Target minimum direct gap among crystals of space group Amm2

Target: minimum direct gap of 2.3 eV (tolerance 0.1 eV). Candidates: 13 crystals of space group Amm2. Method: PBE, CP2K 2026.2, one candidate per run.

For each candidate, the volume per atom from earlier calculations is listed below.

```
candidate,volume per atom (Å³)
Sr2ZrPbO6,15.496
KTi2BiO6,12.830
RbTaO3,13.697
BaTi2SnO6,13.527
SrTi2PbO6,12.744
NbGaPb2O6,13.442
LiTaO3,12.308
GeSiO3,12.180
Ba2CaHf3O9,14.414
KYHf2Se6,28.717
BaSn2PbO6,14.907
KTaO3,12.889
NaTaO3,12.371
```

The choice of the next candidate follows a trend seen in earlier results for crystals of space group Amm2: a larger volume per atom mostly comes with a smaller minimum direct gap. For GeSiO3, the first candidate, the calculation gives 2.9 eV. The value is too high. BaSn2PbO6, whose volume per atom is larger at 14.907 Å³, is calculated next and gives 1.3 eV. A straight line through the last two results puts the target at a volume per atom of about 13.203 Å³. Of the candidates left, NbGaPb2O6 comes nearest, at 13.442 Å³, and it gives 2.3 eV. This crystal is the one that was looked for.